**Screening of crystals that contain tin for a chosen minimum direct gap**

Among 11 crystals that contain tin, we search for one with a minimum direct gap of 4.09 eV within 0.10 eV. Candidates are computed one by one using r2SCAN in VASP 6.6.1. All structures had previously been relaxed at the PBEsol level.

The mean atomic mass of each candidate is already known and listed below.

| candidate | structure | mean atomic mass (u) |
|---|---|---|
| TiSnS4 | Imma | 49.1 |
| Mg2GeSnO6 | R3 | 33.6 |
| BaHf2SnO6 | P4/mmm | 70.9 |
| Zn2GeSn2O8 | C2/m | 43.8 |
| CaSn2PbO6 | P4mm | 58.1 |
| K2SnCl6 | Fm-3m | 45.5 |
| Ca2TiSnO6 | I4/m | 34.3 |
| Hf2TiSnO8 | P2 | 54.3 |
| TiFe2Sn | Heusler | 69.6 |
| GeSnTeSe | R3m | 99.5 |
| Mg2SiSnO6 | R3 | 29.1 |

Among crystals that contain tin, a higher mean atomic mass has mostly gone with a smaller minimum direct gap in earlier results. The choice of candidates follows this trend. First in line is Zn2GeSn2O8, with a minimum direct gap of 2.36 eV. A lower mean atomic mass is needed, and Mg2SiSnO6 (29.1 u) is calculated next, returning 4.36 eV. From a straight line through the two latest points, the target lies near a mean atomic mass of 31.1 u. We calculate Mg2GeSnO6, at 33.6 u, and obtain 4.03 eV. With this, the crystal sought is found after three runs.